Using AM05 in VASP, runs at several settings of the biaxial strain in the (001) plane are made until the band gap of Sr2HfSnO6 (C2/m) lies within 0.02 eV of 3.83 eV. The available settings are limited to -1, 0, +1 and +2 %.

At +1 %, the first run yields 3.98 eV. This exceeds the target. A second run at 0 % is needed to find the direction, and it gives 4.11 eV.

A straight line through the last two runs reaches the target at about +2.2 %. The nearest available setting is +2 %, which gives 3.83 eV. The result lies within the tolerance, so the search stops here.